I looked for a crystal among 12 antimony interstitials with a defect formation energy of 2.78 eV within 0.10 eV, calculating one candidate at a time with PBEsol in VASP 6.6.1.

Earlier calculations already give the maximum shift of a host atom of every candidate. They are listed below.

| candidate | crystal structure | defect | max. shift of a host atom (Å) |
|---|---|---|---|
| Al4Sb3P | P-42m | Sb interstitial, −1% biaxial strain in the (001) plane, cell of 33 atoms | 1.167 |
| NiSbSe4 | P2/m | Sb interstitial, cell of 25 atoms | 2.607 |
| Al3GaSb2As2 | Amm2 | Sb interstitial, cell of 33 atoms | 2.010 |
| Li3Sb | P6_3/mmc | Sb interstitial, +2.4% biaxial strain in the (0001) plane, cell of 25 atoms | 2.331 |
| SrZrPd2Sb2 | R3m | Sb interstitial, cell of 25 atoms | 0.490 |
| PdSb2 | Pa-3 | Sb interstitial, cell of 25 atoms | 1.237 |
| MnNiSb | half-Heusler | Sb interstitial, cell of 25 atoms | 2.391 |
| Li2BiSbO6 | R3 | Sb interstitial, cell of 41 atoms | 3.072 |
| AlGa2BSb4 | R3m | Sb interstitial, cell of 33 atoms | 1.107 |
| GaBSb2 | P-4m2 | Sb interstitial, cell of 33 atoms | 1.508 |
| BaTaSbO6 | P312 | Sb interstitial, cell of 28 atoms | 2.026 |
| InB4Sb4P | I-4 | Sb interstitial, cell of 31 atoms | 1.664 |

Earlier results for antimony interstitials point to a rule that holds for most of them: a larger maximum shift of a host atom goes with a lower defect formation energy. The candidates were picked on that basis.

The Sb interstitial in NiSbSe4 comes first. The calculation gives 1.13 eV.

Below the target. The Sb interstitial in InB4Sb4P has a smaller maximum shift of a host atom, 1.664 Å, and gives 4.51 eV.

A linear estimate through the last two results puts the maximum shift of a host atom at about 2.147 Å. The nearest remaining crystal, the Sb interstitial in BaTaSbO6 at 2.026 Å, gives 2.55 eV.

A straight line through the last two results puts the target at a maximum shift of a host atom of about 1.984 Å. Of those left, the Sb interstitial in Al3GaSb2As2 comes nearest (2.010 Å), and it gives 3.05 eV.

No crystal was found. Given the results so far and the rule that set the order of the search, the window for the maximum shift of a host atom is 2.010 Å to 2.026 Å. None of the remaining candidates lies in that window. The closest result: the Sb interstitial in BaTaSbO6, with 2.55 eV.